Calculations with optB88-vdW in VASP are used to find the pressure at which Ti (hcp) has a lattice parameter a of 2.905 Å, within 0.002 Å. The available settings are limited to 0, 1.5, 3 and 4.5 GPa.

A first run is made at 0 GPa and gives 2.919 Å.

Because pressure usually shortens the lattice parameters, and the value so far is too high, the search was moved to 3 GPa. A value of 2.893 Å was found.

A straight-line estimate through the last two points gives about 1.6 GPa. The nearest available setting is 1.5 GPa, and it yields 2.906 Å.

The target of 2.905 Å is thereby met within the tolerance. No further runs are needed.